**Finding the biaxial strain in the (001) plane that gives Cd3Pb2SeS4 (Imm2) a target mean nearest-neighbour distance**

This entry searches for the biaxial strain in the (001) plane at which Cd3Pb2SeS4 (Imm2) has a mean nearest-neighbour distance of 2.6444 Å, within 0.0004 Å. All runs use PET-MAD-S 1.6+D3(BJ) in UPET. Runs are available only at -0.75, 0, +0.75 and +1.5 %.

The search starts at +0.75 %. The result is 2.6416 Å. The value so far is too low. Since stretching a crystal usually moves its atoms apart, the next setting is +1.5 %. It gives 2.6445 Å. This is within the tolerance. The search ends. Exactly 2.6444 Å would lie at about +1.474 %, interpolated between runs.